# Biaxial strain in the (0001) plane as a control on the maximum zone-centre phonon frequency without LO shift of GaP (wurtzite)

For GaP (wurtzite), the question is which biaxial strain in the (0001) plane yields a maximum zone-centre phonon frequency without LO shift of 360.3 cm⁻¹ within 0.5 cm⁻¹. Calculations with PBEsol, carried out in VASP, provide the answer. Calculations are available only at the following settings: -1.5, -0.75, 0, +0.75 and +1.5 %.

Starting at 0 %, the result is 365.6 cm⁻¹. The value is too high, but with only one point the direction is unclear. A run at +1.5 % gives 360.5 cm⁻¹. The value falls within the tolerance, and the search stops here, having used two runs.